It was to be found at which strain along [110] under uniaxial stress the uniaxial stress of TaAl2Ir (I-4m2) comes to −2.8 GPa, within 0.5 GPa. For this, calculations were run with MACE-MPA-0 in MACE. No runs can be made at settings other than -2.4, -1.2, +1.2 and +2.4 %.

The first run, at −2.4 %, gave −5.8 GPa. The run so far gave a value that is too low, and more stretching needs more tensile stress. This points towards +1.2 %, which was run next and gave 2.3 GPa. From a straight line through the last two runs, the target is expected at about −1.1 %. The closest available setting is −1.2 %, and it gave −2.7 GPa. This lies within the tolerance, and the search was stopped after three runs.